Among 8 crystals of space group Cmcm, one with a mean nearest-neighbour distance of 2.6022 Å, within 0.0500 Å, is sought. Each candidate gets a separate MACE-MPA-0 calculation in MACE.

The table lists the known mean atomic mass of each candidate.

```
candidate  mean atomic mass (u)
ZrPb2                     168.5
CuBiSCl2                   75.1
Al6Re                      49.7
CaSb2                      94.5
CeGdCuO4                   60.7
MgAl2O4                    20.3
Ga2O3                      37.5
NaFeF3                     27.2
```

Among crystals of space group Cmcm, earlier results link a higher mean atomic mass to a larger mean nearest-neighbour distance in most cases. The search uses this.

The search starts with NaFeF3, which gives 2.1569 Å. Below the target. Next is CuBiSCl2, whose mean atomic mass is higher at 75.1 u, giving 2.5604 Å. That matches the target of 2.6022 Å, so this is the crystal sought. The search ends after two runs.